### Which of the crystals of two elements has the wanted elastic constant C12

The task: among 11 crystals of two elements, find a crystal with an elastic constant C12 of 114.9 GPa, within 4.0 GPa. VASP 6.6.1 with revTPSS calculates one candidate after another. The following table collects the mean nearest-neighbour distance of the candidates, as earlier calculations give it.

| candidate | structure | mean nearest-neighbour distance (Å) |
|---|---|---|
| InN | rock salt | 2.338 |
| PbTe | rock salt | 3.245 |
| RbF | rock salt | 2.845 |
| BeNi | CsCl type | 2.236 |
| PtGe | zinc blende | 2.407 |
| Sn3As4 | P-43m | 2.655 |
| YAs | rock salt | 2.898 |
| Si3Ge | P-4m2 | 2.371 |
| ScSb | rock salt | 2.920 |
| Si3Sn | P-4m2 | 2.437 |
| YSb | rock salt | 3.082 |

Among crystals of two elements, a larger mean nearest-neighbour distance mostly goes with a lower elastic constant C12, as earlier results show. The search uses this to choose its candidates.

1. Starting with ScSb, we find an elastic constant C12 of 19.7 GPa.
2. A smaller mean nearest-neighbour distance should raise the value, so we try InN (2.338 Å) and find 117.7 GPa.

So the search ends here, with the crystal it looks for.